To see where the effective hole mass of AlIn5N6 (P31m) comes to 0.290 mₑ within 0.008 mₑ, I varied the share of In replaced by Ga and calculated each case with PBE in VASP 6.6.1. I can't choose the setting freely. The runs can be done at 40, 60, 80 and 100 % and at no other values.

The first calculation was at 80 %. It came out at 0.432 mₑ.

Since the value was too high and one run says nothing about the direction, I checked 60 % too and found 0.340 mₑ.

The last two runs, joined by a straight line, point to about 49 %. I went with 40 %, the closest I could do, which gave 0.291 mₑ.

This is close enough to 0.290 mₑ, and the search ended with that run.